Using PBE in CP2K, we calculate the minimum direct gap of 11 crystals that contain indium in sequence until one reaches 3.280 eV within 0.070 eV. The structures used here were obtained from an earlier relaxation with PBEsol.

The table lists each candidate with its known mean atomic mass.

```
candidate      structure  mean atomic mass (u)
Al2In2As3P            Cm                 67.42
Al5In2N7           I-4m2                 33.04
Ga3InO6               R3                 42.00
Y3ScAl4In4N12       P3m1                 43.62
LiInO2          I4_1/amd                 38.44
AlGaInN3            Imm2                 42.26
GaIn2N3           I4/mmm                 56.90
Sc2InN3           I4/mmm                 41.13
Y2ScInN4              Cm                 49.20
Al3In2N5            R-3m                 38.06
Al4InN5             R-3m                 29.28
```

Among crystals that contain indium, previous calculations indicate that those with a higher mean atomic mass tend to have a smaller minimum direct gap. The search uses this trend.

We start with Sc2InN3, which gives 0.546 eV.

The value is too low. Next comes Al4InN5, with a lower mean atomic mass of 29.28 u, giving 3.265 eV.

No further candidates need to be examined, since this crystal meets the tolerance.